The aim is to find the thickness of a film with (100) faces that gives NaFeAs (P4/nmm) a surface energy of 1.081 J/m², within 0.004 J/m². This is worked out with a series of calculations using PET-MAD-S 1.6 in UPET. Results can be obtained for 3.9, 5.8, 7.7 and 9.7 Å and nothing in between.

A first calculation at 7.7 Å yields 1.163 J/m². That is too high, and a single run does not show which way to go, so the next run is at 3.9 Å. It gives 1.082 J/m². With this result inside the tolerance, the search is complete after two runs.